Which of 10 crystals of space group P4/mmm that contain silver has a Debye temperature of 295 K, within 3 K? We calculate the Debye temperature one candidate at a time with EAM in LAMMPS 22 Jul 2025. We already know the mean atomic mass of all candidates, as the following table shows.

```
candidate	mean atomic mass (u)
TiAg3	92.9
CoCu6Ag	68.5
NiCu2Ag	73.4
AgPt	151.5
AgAu	152.4
Al5Ag3	57.3
Ag3Au	130.1
FeAgPd6	100.3
Fe6AgPt	79.8
AlAg	67.4
```

The search relies on earlier results for crystals of space group P4/mmm that contain silver, in which a higher mean atomic mass mostly comes with a lower Debye temperature. For Fe6AgPt, the first candidate, we get 240 K. Too low. We therefore turn to Al5Ag3, whose mean atomic mass is lower at 57.3 u, and obtain 295 K. This crystal is the one the search looks for, so it ends here.